This section follows a search for the strain along [001] under uniaxial stress that gives KF (rock salt) a transverse strain of -0.17 %, within 0.03 %, the transverse strain being calculated with revPBE+D3(BJ) in SIESTA. Only the settings -2, -1, +1 and +2 % are open to calculation, which means that the value in question has to be located within this fixed set.

The first run, at -2 %, gives 0.36 %. It is known that a crystal that is stretched in one direction usually shrinks across it. With the current value too high, this fixes the side on which the search must continue, and the run with +1 % returned -0.15 %. The value is within the tolerance, so the search stops at this point.